**Selecting one of the films with (100) faces by its ionisation energy**

This search goes through 15 films with (100) faces to find an ionisation energy of 4.744 eV within 0.100 eV. The calculations use PBE+D3(BJ) in CP2K, one candidate at a time. All crystal structures had previously been relaxed using PBEsol. We list the band gap of the candidates in the table below. The values are taken from earlier calculations.

```
candidate        crystal structure    film  band gap (eV)
Sr2Li2TeC(100)              Pmn2_1   8.2 Å          0.302
Ga3Sb2As(100)                I-4m2   4.2 Å          0.760
Ga3In2As4P(100)              I-4m2   6.1 Å          0.222
AlGa2P3(100)                 I-4m2   5.8 Å          0.417
AlGa4P5(100)                 I-4m2   3.9 Å          1.949
Bi2SeO2(100)                I4/mmm   3.9 Å          1.558
Al3AsP2(100)                  Imm2   5.9 Å          0.312
SnSiO4(100)                    I-4   7.9 Å          3.072
AlInAg2Se4(100)                I-4   9.0 Å          0.601
Mg2Sn3O8(100)                 C2/m  14.8 Å          2.344
Zn2HgSe3(100)                 Imm2   6.1 Å          1.450
GeO2(100)                   rutile   8.9 Å          2.199
Si2GeC(100)                 Pmn2_1   9.9 Å          0.372
AlInO3(100)                   C2/m  18.9 Å          2.530
In5As2P3(100)                I-4m2   8.4 Å          1.110
```

We rely on a trend found in earlier results for films with (100) faces. A larger band gap there mostly comes with a higher ionisation energy. This trend informs which candidate to try. The search starts with Zn2HgSe3(100), which gives 5.507 eV. Since the value is too high, In5As2P3(100) is taken next for its smaller band gap of 1.110 eV. The result is 5.125 eV. A linear estimate from the last two results places the target near a band gap of 0.771 eV. The closest remaining candidate is Ga3Sb2As(100), at 0.760 eV, which gives 4.739 eV. The result agrees with the target of 4.744 eV within the tolerance. This crystal is the one looked for.